Search over strain along [0001] under uniaxial stress for a set density of Fe2Co3Pt (P-3m1)

The question is which strain along [0001] under uniaxial stress brings the density of Fe2Co3Pt (P-3m1) to 10.870 g/cm³, within 0.020 g/cm³. Calculations with PET-OMat-S in UPET answer it. Runs are possible only at -2.4, -1.2, 0, +1.2 and +2.4 %.

The search starts at 0 %. The result is 11.019 g/cm³. The value so far is too high. It is known that stretching a crystal usually lowers its density. This points to +1.2 %. The run there gave 10.937 g/cm³. A straight line through the last two results points to roughly +2.2 %. The next run uses +2.4 %, the nearest setting. It yields 10.860 g/cm³. The result lies within the tolerance. No further runs are needed.